Target: a mean nearest-neighbour distance of 1.8191 Å for TiVO4 (Pmn2_1), within 0.0010 Å, reached by adjusting the thickness of a film with (100) faces. Each run is a MACE-MPA-0 calculation in MACE 0.3.16. Runs can be performed at the following settings only: 4.4, 5.8, 7.3 and 8.7 Å.

At 5.8 Å, the first result is 1.7975 Å.
This is too low. With one run, the direction is not yet known, so a second run is made at 8.7 Å, giving 1.8186 Å.
The target of 1.8191 Å is met within the tolerance. The search is complete after two runs.